At which pressure does the lattice parameter a of ReSeO6 (P6/mmm) come to 7.1849 Å, within 0.0040 Å? To answer this, LDA calculations are run in VASP at several settings. Only the settings 0, 1.5, 3 and 4.5 GPa can be computed.

At 1.5 GPa, the first calculation gives 7.1577 Å. The next setting follows from the fact that pressure usually shortens the lattice parameters. Since the value so far is too low, the run is made at 0 GPa, and the result is 7.1835 Å. The target of 7.1849 Å is reached at 0 GPa, where the result is 7.1835 Å.